I search 14 crystals that contain tantalum for a mean nearest-neighbour distance of 2.614 Å, within 0.030 Å. Each candidate gets its own r2SCAN calculation in VASP. I start from the known mean atomic mass of the candidates, listed here.

| candidate | mean atomic mass (u) |
|---|---|
| TaW2Mo (C2/m) | 161.1 |
| HfTaC2 (Pm) | 95.9 |
| TiTa3Nb2C3 (Cm) | 90.3 |
| CaLi2Ta2O7 (I4/mmm) | 44.0 |
| TaFePb2O6 (Pmm2) | 74.7 |
| TaSi2 (P6_422) | 79.0 |
| Ta6RhIr (Pm-3) | 172.6 |
| TaNb2W3 (Cmmm) | 153.0 |
| TaMoCN (R-3m) | 75.7 |
| TaB2 (P6_3/mmc) | 67.5 |
| TaRu3 (Cu3Au type) | 121.0 |
| ZrTaC2 (R-3m) | 74.0 |
| LuHf2TaO8 (I-4) | 70.1 |
| TaAl2 (fluorite) | 78.3 |

Earlier results for crystals that contain tantalum show that those with a higher mean atomic mass mostly have a larger mean nearest-neighbour distance, and I use that to guide the choice.

First comes HfTaC2. Its mean nearest-neighbour distance is 2.256 Å. Since the result lies below the target, I pick TaNb2W3, whose mean atomic mass is higher at 153.0 u. It gives 2.753 Å. That is too high, so I take a crystal with a lower mean atomic mass next: TaRu3, whose mean atomic mass is 121.0 u. It gives 2.742 Å. I have no untried candidate left in the range that matters. The data and the search rule put the mean atomic mass of the wanted crystal between 95.9 u and 121.0 u, yet every remaining crystal lies outside that window. TaRu3 comes closest with 2.742 Å.